The share of Sb replaced by Bi at which Hf3W3Sb2 (R32) reaches a target lattice parameter c

The aim is to find the share of Sb replaced by Bi that gives Hf3W3Sb2 (R32) a lattice parameter c of 9.452 Å, to within 0.010 Å. We run calculations with PBE in Quantum ESPRESSO 7.5 to find it. Only the following settings are possible for the runs: 0, 25, 50, 75 and 100 %.

The first run is at 50 %. It gives 9.384 Å. The result is too low. One run is not enough to show the direction. So we also run at 75 %, which gives 9.448 Å. So the target of 9.452 Å is met within the tolerance. It took two runs.